Target: a mean nearest-neighbour distance of 2.049 Å for SnO2 (rutile), within 0.001 Å. The setting varied is thickness of a film with (100) faces, and each run uses PBE+D3 in CP2K 2026.2. The available settings are limited to 4.8, 7.2, 9.5 and 11.9 Å.

A first run at 11.9 Å yields 2.075 Å. The first run used a setting at one end of the available range, and its value was too high. Only settings on one side therefore remain, and the next is 9.5 Å, which gives 2.070 Å. Moving on in the same direction to 7.2 Å gives 2.063 Å. The direction is right, the step too small. A run further on, at 4.8 Å, yields 2.049 Å. That meets the target of 2.049 Å within the tolerance, and the search stops after four runs.

Each run mentioned above appears in the following table, earliest first.

<table>
<tr><th>thickness (Å)</th><th>mean nearest-neighbour distance (Å)</th></tr>
<tr><td>11.9</td><td>2.075</td></tr>
<tr><td>9.5</td><td>2.070</td></tr>
<tr><td>7.2</td><td>2.063</td></tr>
<tr><td>4.8</td><td>2.049</td></tr>
</table>